**Searching crystals that contain calcium for a crystal of given longitudinal speed of sound**

Which of 15 crystals that contain calcium has a longitudinal speed of sound of 4.152 km/s, within 0.100 km/s? The longitudinal speed of sound is computed one candidate at a time with PBEsol in VASP.

Previous calculations provide the mean nearest-neighbour distance for each candidate, listed below.

<table>
<tr><th>candidate</th><th>mean nearest-neighbour distance (Å)</th></tr>
<tr><td>CaCdF4 (P4/mmm)</td><td>2.34</td></tr>
<tr><td>CaGaSnH (P3m1)</td><td>2.14</td></tr>
<tr><td>CaAlSbO (P6_3mc)</td><td>2.14</td></tr>
<tr><td>Ca6Sb2AsN (Fm-3m)</td><td>2.66</td></tr>
<tr><td>Ca2FeH6 (Fm-3m)</td><td>1.78</td></tr>
<tr><td>Ca2NbAlO6 (Fm-3m)</td><td>2.05</td></tr>
<tr><td>CaTaO3 (cubic perovskite)</td><td>2.16</td></tr>
<tr><td>Ca4PdSe6 (R-3c)</td><td>2.70</td></tr>
<tr><td>BaCaLi2H6 (Fm-3m)</td><td>2.04</td></tr>
<tr><td>CaPbTe2 (P4/mmm)</td><td>3.19</td></tr>
<tr><td>CaPd2P2 (I4/mmm)</td><td>2.47</td></tr>
<tr><td>CaMn (CsCl type)</td><td>3.13</td></tr>
<tr><td>CaGe2 (CdI2 type)</td><td>2.69</td></tr>
<tr><td>Ca12SiSn3O4 (Im-3m)</td><td>2.57</td></tr>
<tr><td>CaGe2 (I4/mmm)</td><td>2.82</td></tr>
</table>

For crystals that contain calcium, previous calculations show mean nearest-neighbour distance and longitudinal speed of sound mostly moving in opposite directions: a larger mean nearest-neighbour distance, a lower longitudinal speed of sound. The choice follows from that.

1. Ca12SiSn3O4 goes first and gives a longitudinal speed of sound of 5.955 km/s.
2. Too high. A larger mean nearest-neighbour distance should help, so CaMn (3.13 Å) comes next and yields 4.018 km/s.
3. Fell short. Next, CaGe2 (I4/mmm), whose mean nearest-neighbour distance is smaller at 2.82 Å, gives 4.141 km/s.

So this one matches 4.152 km/s, and the search ends here.